I looked for a gap between filled and empty levels of 3.39 eV, within 0.09 eV, among 14 point defects in crystals that contain gallium. Each candidate was calculated in turn, using HSE06 in the unnamed plane-wave code. These are the distances to the site's neighbours from earlier calculations, one per candidate.

```
candidate   crystal structure                      defect  mean distance to neighbours (Å)
ZnGaNO                 Pca2_1  Se-doped, cell of 32 atoms                             2.38
GaP               zinc blende  Se-doped, cell of 32 atoms                             2.59
Ga2O3                    C2/m   P-doped, cell of 40 atoms                             2.16
GaInO3               P6_3/mmc                    12.5% Al                             1.88
Ga2TeS2                I4_1md  Sb-doped, cell of 40 atoms                             2.63
Mg2GaCuSe4              I-42m   I-doped, cell of 40 atoms                             2.86
GaAgO2                 Pna2_1   S-doped, cell of 32 atoms                             2.26
GaCuTe2                 I-42d                      25% Ag                             2.75
GaCd2AgTe4              I-42m  Pb-doped, cell of 32 atoms                             2.98
Ga5InBAs7                 R3m                      20% Be                             2.32
ZnGa2S4                 P-42m   P-doped, cell of 28 atoms                             2.34
SrGa2Te4                 Cccm  Ag-doped, cell of 28 atoms                             3.65
GaInTe2                I4/mcm  Cd-doped, cell of 32 atoms                             3.49
GaSb              zinc blende  Cu-doped, cell of 32 atoms                             2.54
```

Earlier results help here. For point defects in crystals that contain gallium, those with a larger distance to the site's neighbours mostly show a smaller gap between filled and empty levels. So the distance to the site's neighbours guides the search.

Cd-doped GaInTe2 came first, with a result of 0.00 eV.

That falls short. A crystal with a smaller distance to the site's neighbours should help, so I ran GaInO3 with 12.5% Al, whose distance to the site's neighbours is 1.88 Å. It gave 3.38 eV.

This one fits, so I stopped here.